## Selection among crystals of three elements by minimum direct gap

Calculations with PBE+D3 in PySCF 2.15.1 are used to find, among 14 crystals of three elements, one with a minimum direct gap of 3.06 eV within 0.20 eV. Each calculation treats a single candidate. All calculations use structures relaxed beforehand with PBE.

The table below gives the known mean atomic mass of every candidate.

```
candidate         mean atomic mass (u)
GaAlN2 (P3m1)                     31.2
K6BrCl5 (P2/m)                    41.0
BaLiBi (P-6m2)                   117.8
BaLiAs (P-6m2)                    73.1
Si3SnO8 (Immm)                    27.6
SrClF (P4/nmm)                    47.4
Cs2SnI6 (Fm-3m)                  127.3
LiCuCl2 (P4/mmm)                  35.3
La2TeO2 (I4/mmm)                  87.5
Al2AsP (P3m1)                     40.0
CaClF (P4/nmm)                    31.5
Sr2H3I (P-3m1)                    50.9
Bi2SeO2 (I4/mmm)                 105.8
Ga3AlAs4 (P3m1)                   67.0
```

Earlier results for crystals of three elements show that those with a higher mean atomic mass mostly have a smaller minimum direct gap. This guides the choice of the next candidate. The first candidate is La2TeO2, whose minimum direct gap comes out as 2.22 eV. Too low a result calls for a lower mean atomic mass. The candidate BaLiAs, at 73.1 u, gives 0.67 eV. Against the expected tendency, BaLiAs lies further from the target than the previous candidate. The mean atomic mass is thus not the only factor, and the search goes on. Since the value is too low, the search moves to a lower mean atomic mass and takes GaAlN2 (31.2 u), which yields 2.62 eV. This is too low, so a crystal with a lower mean atomic mass is taken next: Si3SnO8, with a mean atomic mass of 27.6 u. It gives 3.11 eV. This is the crystal that was looked for, and the search stops here.